Among 11 sheets that contain molybdenum, a crystal with an electron affinity of 4.64 eV, within 0.05 eV, is sought. Candidates are calculated one after the other with LDA in GPAW.

The mean nearest-neighbour distance of each candidate, as known from earlier calculations, is listed in the following table.

\begin{tabular}{lrr}
\hline
candidate & form & mean nearest-neighbour distance (Å) \\
\hline
W3MoTe8 & single layer & 2.6848 \\
Mo2SeS3 & single layer & 2.3925 \\
CdMoTeO6 & single layer & 1.8420 \\
MoTeSe & 2 layers & 2.5667 \\
WMo3Te8 & single layer & 2.6817 \\
MoTe2 & parallel, Te over Te & 2.6812 \\
HfNb2MoSe4S4 & single layer & 2.4747 \\
MoSeS & single layer & 2.4186 \\
MoSe2 & turned 180°, Se over a hollow & 2.4994 \\
WMo3Se2S6 & single layer & 2.3941 \\
MoS2 & 3 layers & 2.3769 \\
\hline
\end{tabular}

Among sheets that contain molybdenum, a larger mean nearest-neighbour distance has mostly been found together with a smaller electron affinity in earlier results. The choice of the next candidate is guided by this.

1. A first calculation was made for MoTe2, giving 4.04 eV.
2. The value is too low. The search moves to a smaller mean nearest-neighbour distance. For MoSeS, with 2.4186 Å, the result is 4.07 eV.
3. Since the result was too low, MoS2 was chosen next for its smaller mean nearest-neighbour distance of 2.3769 Å. A value of 4.56 eV was obtained.
4. To bring the result up, a candidate with a smaller mean nearest-neighbour distance is needed. The next calculation is for CdMoTeO6, with a mean nearest-neighbour distance of 1.8420 Å, and gives 4.94 eV.

At this stage the search is considered complete, with no crystal found. The results so far, read together with the search rule, point to a mean nearest-neighbour distance between 1.8420 Å and 2.3769 Å. No untried candidate is located in that range. Of all the results, the one for MoS2 came closest, at 4.56 eV. The total effort amounted to four runs.